Candidates for a target density among crystals that contain titanium

Target: a density of 4.3 g/cm³, within 0.2 g/cm³, among 14 crystals that contain titanium. Each candidate is calculated separately with SevenNet-0 in SevenNet.

Each candidate is listed with its mean atomic mass, which is already known.

\begin{tabular}{lrr}
\hline
candidate & structure & mean atomic mass (u) \\
\hline
TiGeO4 & Cmmm & 30.7 \\
TiVO4 & P2\_1/c & 27.1 \\
Ti3MoSi2C6 & C2 & 30.6 \\
TiNiCu2 & F-43m & 58.4 \\
Ti2Pb2SO5 & Amm2 & 62.2 \\
TiGeO3 & R-3 & 33.7 \\
Zr2TiN3 & I4/mmm & 45.4 \\
TiSiC2 & Cm & 25.0 \\
BaTiO3 & R3m & 46.6 \\
HfTiSi4 & P2/c & 56.4 \\
Zr2HfTiO8 & C222 & 44.7 \\
ZrHf2TiSi4 & Pm & 76.1 \\
TiNbRhMo & F-43m & 84.9 \\
ZrTi3O8 & C222 & 30.2 \\
\hline
\end{tabular}

Trend for crystals that contain titanium from earlier results: higher mean atomic mass, mostly higher density. The search follows this trend. Run 1: Zr2TiN3, density 6.6 g/cm³. Above target, so the next choice is TiVO4, with a lower mean atomic mass of 27.1 u. It yields 4.3 g/cm³. This crystal satisfies the tolerance for the target value 4.3 g/cm³, which ends the search after two runs.